Question: at which strain along [0001] under uniaxial stress does the reflectance at 589 nm of WSi2 (P6_222) reach 54.2 %, within 0.1 %? Calculations with r2SCAN in VASP 6.6.1 answer it. Runs are available only at -1, 0, +1 and +2 %.

First run: +1 %, giving 55.9 %. This is above the target. To find the direction, a second run is made at +2 %. It gives 56.3 %. The value moved the wrong way. Going to the other side, at 0 %, gives 55.0 %. By a straight line through the last two results, the target lies near -1.2 %. So the next run is at -1 %. It gives 54.2 %. This is within the tolerance. The search ends.